### TaWO4 (P-6m2): reaching a target volume per atom by varying the biaxial strain in the (0001) plane

This search concerns TaWO4 (P-6m2). We want its volume per atom to come to 12.43 Å³, within 0.03 Å³, by choosing the biaxial strain in the (0001) plane. Each setting is calculated with rVV10 in the unnamed code. Settings in between cannot be run. The allowed settings are -1.5, -0.75, 0, +0.75 and +1.5 %.

The first setting tried is 0 %. It yields 12.16 Å³. Our value is too low. It is known that stretching a crystal usually gives it more volume. This points to +0.75 % as the next setting. With +0.75 %, the value is 12.29 Å³.

The last two runs give a linear estimate of about +1.56 %. The nearest available setting is +1.5 %. There we get 12.42 Å³. This value is close enough to the target. No further runs are needed.